## Screening crystals that contain gallium for a given effective electron mass

Using GPAW 26.7.0 with RPBE+D3, we calculate the effective electron mass of 8 crystals that contain gallium one at a time until one comes within 0.020 mₑ of 0.092 mₑ. All calculations start from structures that had already been relaxed with PBE+D3(BJ).

Earlier calculations give the band gap of each candidate, as listed below.

| candidate | structure | band gap (eV) |
|---|---|---|
| Ga8Se5S3 | P3m1 | 1.16 |
| AlGa5N6 | P-6m2 | 1.57 |
| GaSbI3Cl3 | P3 | 1.83 |
| Ga2In2TeSe3 | P3m1 | 0.35 |
| GaBAsN | P-6m2 | 0.67 |
| GaInSe2 | C2/m | 0.74 |
| Ga4In4Se5S3 | P3m1 | 0.69 |
| Ga8SeS7 | P3m1 | 1.55 |

Among crystals that contain gallium, earlier results indicate that the band gap and the effective electron mass tend to rise together. This is used to guide the choice.

First up is AlGa5N6, which gives 0.211 mₑ.

Since the result is above the target, the next candidate should have a smaller band gap. We pick Ga8Se5S3 (1.16 eV), which gives 0.164 mₑ.

From a linear estimate based on the last two results, the target lies at a band gap of about 0.53 eV. Among those left, GaBAsN is nearest (0.67 eV) and gives 0.172 mₑ.

This moves away from the target despite the rule of thumb, a reminder that the band gap is only a rough guide. We continue with GaBAsN set aside. Since the result is above the target, the next candidate should have a smaller band gap. We pick Ga2In2TeSe3 (0.35 eV), which gives 0.082 mₑ.

That makes it the crystal the search was after, and it ends after four runs.